Tuning the in-plane stress of WMoO6 (P4cc) by biaxial strain in the (001) plane

Calculations with PBE in SIESTA were used to determine at which biaxial strain in the (001) plane the in-plane stress of WMoO6 (P4cc) came to −0.8 GPa, within 0.2 GPa. The calculations were restricted to the settings -1, -0.5, +0.5 and +1 %, and no other values were accessible.

A first run was made at −1 % and gave −1.6 GPa.

The result up to this point had been too low. As more stretching needs more tensile stress, −0.5 % lay on the side that should correct this, and it gave −0.8 GPa. The search was therefore finished, having reached −0.8 GPa within the tolerance.